# Dependence of the lattice parameter c of Zr2Si3Sn2C3 (P3m1) on pressure

The pressure required for the lattice parameter c of Zr2Si3Sn2C3 (P3m1) to reach 18.35 Å, within a tolerance of 0.01 Å, is located by a series of PET-OMAD-S runs in UPET. Runs could be performed at 0, 2, 4 and 6 GPa only.

The first run, at 4 GPa, gives 18.28 Å. Because pressure usually shortens the lattice parameters and the current value was too low, 0 GPa was chosen for the next run, giving 18.42 Å. Linear estimation based on the last two runs gives a setting of about 2.0 GPa. The run at 2 GPa, the closest available, results in 18.35 Å. The tolerance is therefore satisfied, and the search was completed after three runs.

All runs described above are listed in the table below in the order in which they were performed.

| pressure (GPa) | c (Å) |
|---|---|
| 4 | 18.28 |
| 0 | 18.42 |
| 2 | 18.35 |